Using LDA in SIESTA 5.4.2, we calculate the formation energy of 11 crystals that contain niobium one after the other until one of them comes within 0.10 eV/atom of −0.90 eV/atom. From earlier calculations, the mean nearest-neighbour distance of each candidate is already known. The values are listed below.

```
candidate,structure,mean nearest-neighbour distance (Å)
TiNb7N8,P2/m,2.15
NbBiTe4,P-6m2,2.97
NbSeS,P-6m2,2.51
NbP,Pnma,2.47
NbReTeS3,P3m1,2.47
KLi3Nb4O12,R3,1.96
Ta3NbO10,Pm,1.92
TiTaNbN3,C2/m,2.13
Nb4C3N,Pm-3m,2.21
Nb3Al5,P4/mmm,2.76
NbMo,Imm2,2.72
```

In crystals that contain niobium, as earlier results show, the formation energy is mostly higher when the mean nearest-neighbour distance is larger. This served as our guide in the search.

First we calculate NbMo and obtain −0.11 eV/atom. Since the value is too high, the next choice is NbP, with a smaller mean nearest-neighbour distance of 2.47 Å. Its result is −0.98 eV/atom. This crystal therefore meets the requirement, which completes the search after two runs.